## The lattice parameter b of Ba2SrTi3O9 (Cmmm) versus the pressure, and where it meets the target

Using PBEsol in Quantum ESPRESSO 7.5, I searched for the pressure at which Ba2SrTi3O9 (Cmmm) has a lattice parameter b of 16.26 Å, within 0.02 Å. Runs were only possible at 0, 5, 10 and 20 GPa, so the answer is limited to those points.

A first run at 0 GPa yields 16.75 Å. Given that pressure usually shortens the lattice parameters and that the result is too high, 5 GPa is next. That run returned 16.61 Å. Linearly, the last two runs point to about 17.5 GPa. I used 20 GPa, the nearest setting, and got 16.26 Å. That is within tolerance of the target, so the search stops here.

Below is each run mentioned above, listed in the order it was made.

```
pressure (GPa)	b (Å)
0	16.75
5	16.61
20	16.26
```